The search concerns Cd2SnPb2Te5 (R3m): which biaxial strain in the (0001) plane gives a mean nearest-neighbour distance of 3.1468 Å, within 0.0010 Å? It is carried out with PET-OMat-S in UPET. Only the settings -1.5, -0.75, 0, +0.75 and +1.5 % can be used for runs.

A first run at 0 % gives 3.1534 Å. So far the result is too high. It is known that stretching a crystal usually moves its atoms apart. The next setting was therefore −1.5 %, which gave 3.1388 Å. A straight line through the two latest results meets the target at about −0.68 %. The setting −0.75 % is taken as nearest and gives 3.1463 Å. This is within the tolerance of the target, and the search ends.

A summary of every run is given below, in the order of execution.

```json
[
  {"strain (%)": 0, "mean nearest-neighbour distance (Å)": 3.1534},
  {"strain (%)": -1.5, "mean nearest-neighbour distance (Å)": 3.1388},
  {"strain (%)": -0.75, "mean nearest-neighbour distance (Å)": 3.1463}
]
```